This section describes a search for the pressure that brings the density of La2AlRuO6 (P4/mmm) to 7.295 g/cm³, within 0.020 g/cm³. All runs use PET-OMAD-S in UPET. Calculations are available only at the following settings: 0, 3, 6 and 12 GPa.

The first run, at 0 GPa, gives 7.180 g/cm³. The present value is too low. As pressure raises the density, the appropriate next setting is 6 GPa. The calculation at this setting gives 7.390 g/cm³. On a linear estimate from the last two runs, the target lies near 3.3 GPa. The closest setting available is 3 GPa, and the result there is 7.292 g/cm³. This result is within the tolerance, and the search ends after three runs.

All runs discussed in this section are collected in the following table, ordered as they were made.

```
pressure (GPa)  density (g/cm³)
0                         7.180
6                         7.390
3                         7.292
```